Using UPET with PET-OMat-S, we search for the pressure at which Cu6SeS5 (P3m1) reaches a mean nearest-neighbour distance of 2.210 Å, within 0.001 Å. Calculations are available only at the following settings: 0, 1.5, 3 and 4.5 GPa.

The first run, at 0 GPa, gives 2.237 Å. The value so far is too high. Since pressure usually brings the atoms closer together, the next setting should lie on the side this indicates, so we try 3 GPa. It gives 2.217 Å. A straight line through the last two runs reaches the target at about 4.1 GPa. The nearest available setting is 4.5 GPa, which gives 2.210 Å. This is within the tolerance of the target, so the search ends here.

All the runs discussed so far appear in the table below, listed in the order they were done.

```
pressure (GPa)  mean nearest-neighbour distance (Å)
0                                             2.237
3                                             2.217
4.5                                           2.210
```